Which strain along [001] under uniaxial stress brings CaZrIn10Rh2 (Pmmm) to the wanted mean nearest-neighbour distance?

At which strain along [001] under uniaxial stress does the mean nearest-neighbour distance of CaZrIn10Rh2 (Pmmm) come to 2.8837 Å, within 0.0010 Å? We run PBE calculations in VASP to find out. We restrict the search to -3.6, -2.4, -1.2 and 0 %, since the setup allows runs at these settings only.

The first result is 2.8861 Å, at 0 %. The last run leaves the value too high. It is known that stretching a crystal usually moves its atoms apart. Accordingly, the next run takes -2.4 %, giving 2.8719 Å.

The target lies between the results at -2.4 % and 0 %, so we run -1.2 % next, which lies between them. It gives 2.8800 Å. Neither -1.2 % nor 0 % reaches the tolerance, although 2.8837 Å lies between their results. The search therefore stops with 0 % as the nearest setting, giving 2.8861 Å, and estimates by a straight line that the target falls at about -0.5 %.

The table below lists all runs described above, in the order in which we made them.

| strain (%) | mean nearest-neighbour distance (Å) |
|---|---|
| 0 | 2.8861 |
| -2.4 | 2.8719 |
| -1.2 | 2.8800 |